At which biaxial strain in the (0001) plane does the volume per atom of ZrSiC2 (R3m) reach 13.79 Å³, within 0.03 Å³? We answer this with calculations using PBEsol in Quantum ESPRESSO. Runs are available at 0, +1.2, +2.4 and +3.6 % and at no other settings.

A first calculation at +1.2 % yields 13.36 Å³. A value that is too low can be corrected with some basic physics: stretching a crystal usually gives it more volume. So we move to +2.4 %. This gives 13.59 Å³. A linear estimate from the last two runs points to about +3.4 %. The nearest setting available is +3.6 %, and there the result is 13.81 Å³. We are now close enough to the target of 13.79 Å³, and the search is complete after three runs.